Tuning the band gap of Al3InN4 (Pm-3m) by changing the strain along [110] under uniaxial stress

For Al3InN4 (Pm-3m), we looked for the strain along [110] under uniaxial stress at which the band gap was 2.056 eV, give or take 0.007 eV. We ran PBEsol in SIESTA at one setting after another. Before these calculations, the crystal structures had been relaxed with LDA. We restricted ourselves to -3, -2, -1 and 0 %, because no calculations could be carried out at any other setting.

Our first run was at −2 %. It gave 2.014 eV. That was too low. To learn which way the value changed, we ran a second calculation at 0 %, which gave 2.104 eV. A linear estimate from the last two runs put the target near −1.1 %. We used −1 %, the closest setting we could take, and obtained 2.059 eV. That was close enough, and the search ended here.

The following table summarizes each run described above, from the first to the last.

```
strain (%)  band gap (eV)
−2                  2.014
0                   2.104
−1                  2.059
```